The aim is to find, among 10 crystals of space group P-6m2, one with a formation energy of −0.2163 eV/atom, within 0.0500 eV/atom. Candidates are calculated one after another with PBE in CP2K.

The mean atomic mass is already known for every candidate:

| candidate | mean atomic mass (u) |
|---|---|
| ZrTiN2 | 41.78 |
| TiNbInC | 66.90 |
| SrAlGe | 62.41 |
| Ti4SiGe | 48.70 |
| Al2NiAgSn2 | 76.32 |
| HfV5N6 | 43.10 |
| BaPtSb | 151.39 |
| ScAl2As3 | 53.95 |
| GaIr2Pb | 165.34 |
| Al3Co2Cu3 | 48.68 |

Earlier results for crystals of space group P-6m2 show that those with a higher mean atomic mass mostly have a higher formation energy. This guides the choice of the next candidate. The search starts with HfV5N6, which gives −1.1217 eV/atom. Too low. The search moves to a higher mean atomic mass and takes BaPtSb (151.39 u). Its result is −0.8907 eV/atom. Since the value is too low, GaIr2Pb is chosen next for its higher mean atomic mass, 165.34 u. It gives 0.1770 eV/atom. No match was found. Judging by the results so far and the rule behind the search, the mean atomic mass of the wanted crystal should lie between 151.39 u and 165.34 u. No candidate left to try has a mean atomic mass in that interval. The closest was GaIr2Pb, at 0.1770 eV/atom.